**Locating the thickness of a film with (010) faces at which FeNiB2 (Amm2) reaches a set density of states near the Fermi level**

For FeNiB2 (Amm2), we look for the thickness of a film with (010) faces at which the density of states near the Fermi level equals 0.53 states/eV per atom to within 0.01 states/eV per atom. Each run uses PBE in VASP. Calculations can be done at 4.4, 5.8, 7.3 and 8.7 Å only, which sets the resolution of the answer.

We start at 7.3 Å and obtain 0.56 states/eV per atom.

Too high, but a single run does not tell us the direction. At 8.7 Å the result is 0.53 states/eV per atom. Two runs were needed. The final run at 8.7 Å gives 0.53 states/eV per atom, which meets the target.